To find a crystal among 9 crystals of four elements with a maximum zone-centre phonon frequency without LO shift of 1119 cm⁻¹ to within 7 cm⁻¹, sequential PET-OMat-S calculations were carried out in UPET 0.3.1. The following table lists the candidates together with their mean nearest-neighbour distance, taken from earlier calculations.

\begin{tabular}{lrr}
\hline
candidate & structure & mean nearest-neighbour distance (Å) \\
\hline
Zn3Cd3TeS5 & P3m1 & 2.454 \\
NiAuSn6Bi2 & P2 & 2.787 \\
Zr3CoNi4Si4 & Pm & 2.416 \\
LiNiSe2S2 & P2/m & 2.299 \\
SrGaGeH & P3m1 & 2.139 \\
NiRu3Si3Ge & Pm & 2.408 \\
Li3NbTe2S2 & Cmm2 & 2.451 \\
CdHg7Te2S6 & P3m1 & 2.618 \\
TiVMnNi & P4mm & 2.518 \\
\hline
\end{tabular}

For crystals of four elements, earlier results indicated that the maximum zone-centre phonon frequency without LO shift was mostly lower when the mean nearest-neighbour distance was larger. The choice of candidates followed this trend. We began with CdHg7Te2S6, which gave 265 cm⁻¹. Since the value fell short of the target, the next candidate was chosen with a smaller mean nearest-neighbour distance. The calculation for SrGaGeH (2.139 Å) yielded 1121 cm⁻¹. The result met the target of 1119 cm⁻¹ within the tolerance, and this crystal was taken as the one sought.